We look among 11 crystals that contain indium for one with a band gap of 0.8 eV, within 0.1 eV. The candidates are calculated one after the other with HSE06@PBE, using GPAW. The calculations use structures that had previously been relaxed with r2SCAN.

As a guide, the table below shows the mean atomic mass of each candidate, known beforehand.

| candidate | mean atomic mass (u) |
|---|---|
| LuAl4In3O12 (R3) | 41.0 |
| LuInO3 (R-3) | 67.6 |
| Al2Ga3InN6 (R3) | 38.5 |
| AlGaIn6Se8 (Amm2) | 88.6 |
| Al5InSbAs5 (Pm) | 62.2 |
| CsRb3Li2In2Cl12 (R3m) | 52.9 |
| InTlS2 (I222) | 95.8 |
| In4Te5S (Cm) | 112.9 |
| Al2In2SbAs3 (Pm) | 78.8 |
| AlIn3As4 (Cc) | 83.9 |
| Al2In2As3P (Pm) | 67.4 |

Within crystals that contain indium, earlier calculations suggest that a higher mean atomic mass usually comes with a smaller band gap. That tendency guides which candidate is tried next.

We start with Al2In2SbAs3. Its band gap is 1.0 eV.

As the result lies above the target, the next choice is AlIn3As4, with a higher mean atomic mass of 83.9 u. It gives 0.8 eV.

The result fits the target, so this is the crystal in question. In all, two runs were made.